Finding the strain along [001] under uniaxial stress that gives MgO (rock salt) the wanted transverse strain

Here the target is a transverse strain of −0.45 % for MgO (rock salt), within 0.05 %, and the quantity we vary is the strain along [001] under uniaxial stress. Calculations are done with PBEsol in VASP. Keep in mind that calculations are available only at -2, -1, +1 and +2 %, so the answer has to be one of these settings.

Starting at −1 %, we find 0.24 %.

So far the result is too high. Recall that a crystal that is stretched in one direction usually shrinks across it. Following that, we try +1 % next and obtain −0.23 %.

From the last two runs, a linear estimate gives roughly +1.9 %. The closest available choice is +2 %, where we find −0.45 %.

The result lies within the tolerance, and we are done.

For reference, here are all the runs in the order they were carried out.

\begin{tabular}{lr}
\hline
strain (\%) & transverse strain (\%) \\
\hline
-1 & 0.24 \\
1 & -0.23 \\
2 & -0.45 \\
\hline
\end{tabular}